**Finding the biaxial strain in the (001) plane that gives In5As4P (I-4) a chosen band gap**

Using the unnamed code with r2SCAN+D3(BJ)-ATM, runs at several values of the biaxial strain in the (001) plane are made until the band gap of In5As4P (I-4) is within 0.005 eV of 0.329 eV. Runs are available only at the following settings: -2, -1, 0 and +1 %.

Starting at −1 %, the calculation gives 0.345 eV.

Too high so far. To find out which way to move, a second run is done at −2 %, with a result of 0.353 eV.

The last two runs, joined by a straight line, give an estimate of about +1.0 %. The next run therefore goes to +1 %, the nearest available setting, giving 0.221 eV.

Since the target falls between the values at −1 % and +1 %, 0 % is tried next. The result is 0.332 eV.

The result lies within the tolerance, and the search is finished.